The goal is an elastic constant C44 of 59 GPa, with a tolerance of 5 GPa. We go through 15 crystals of space group P4/nmm one at a time and calculate the elastic constant C44 with PET-OMat-S in UPET 0.3.1.

The following table lists the volume per atom for each candidate, taken from earlier calculations.

| candidate | volume per atom (Å³) |
|---|---|
| TiTaCu | 15.73 |
| InFe2Co4Ge | 12.56 |
| LaZn2AlAs | 20.74 |
| ZrBrCl | 23.96 |
| MgScBiSb | 25.32 |
| SrTiBePb2 | 24.89 |
| ThSbTe | 30.16 |
| YMgBiSb | 27.07 |
| KMgP | 25.40 |
| VSiGe | 13.93 |
| TaNi | 14.54 |
| CoRu | 12.39 |
| LiScCoH5 | 8.28 |
| Ag2AuPdSn2 | 20.11 |
| LaHS | 17.99 |

Among crystals of space group P4/nmm, a larger volume per atom mostly goes with a lower elastic constant C44, according to earlier results. The search uses this to choose among the candidates.

The first candidate is SrTiBePb2, with an elastic constant C44 of 26 GPa. To bring the result up toward the target, we choose a smaller volume per atom: LaZn2AlAs with 20.74 Å³, giving 28 GPa. Too low, so we turn to LaHS, whose volume per atom of 17.99 Å³ is smaller. It gives 45 GPa. Joining the last two results by a straight line gives a volume per atom of roughly 15.73 Å³. We take TiTaCu (15.73 Å³), the nearest candidate left, and obtain 62 GPa. This crystal matches the target of 59 GPa, so no further candidate is needed.